At which biaxial strain in the (001) plane does the volume per atom of SnP (I4mm) come to 21.9 Å³? We accept results within 0.1 Å³. The calculations use PBE in Quantum ESPRESSO. The runs are limited to -3, -2, -1 and 0 %.

The first result, at 0 %, is 22.7 Å³. The value so far is too high. We know that stretching a crystal usually gives it more volume. So the next run used -2 %. It gave 22.2 Å³.

From the last two runs, a straight line puts the target near -3.2 %. We use -3 %, which is nearest. This gives 21.9 Å³. This is within the tolerance of the target, so the search ends.